# Which strain along [0001] under uniaxial stress brings NaLiNb2O6 (R3) to the target transverse strain?

We want the strain along [0001] under uniaxial stress that brings the transverse strain of NaLiNb2O6 (R3) to -0.27 %, allowing 0.05 % either way. Calculations with PBEsol in VASP 6.6.1 settle this. We can only run the calculation at -2, -1, +1 and +2 %.

We start at -2 %, which gives 0.52 %. The value so far is too high. Since a crystal that is stretched in one direction usually shrinks across it, the next setting to try is +1 %, which gave -0.25 %. That is within the tolerance, so the search stops here.